Finding the share of Si replaced by Ga that gives Si2GeC (Cm) a set lattice parameter a

At which share of Si replaced by Ga would the lattice parameter a of Si2GeC (Cm) come to 12.913 Å, within 0.006 Å? We answered this with PBEsol runs in VASP. The search was limited to the settings for which runs were possible, namely 0, 5.56, 8.33 and 16.67 %.

A first run at 5.56 % gave 12.894 Å.
The value was below the target, and the direction was not yet known, so we tried 16.67 % next. This gave 12.671 Å.
The previous step led away from the target, so 0 % came next. It gave 12.910 Å.
It was within the tolerance, so the search stopped there.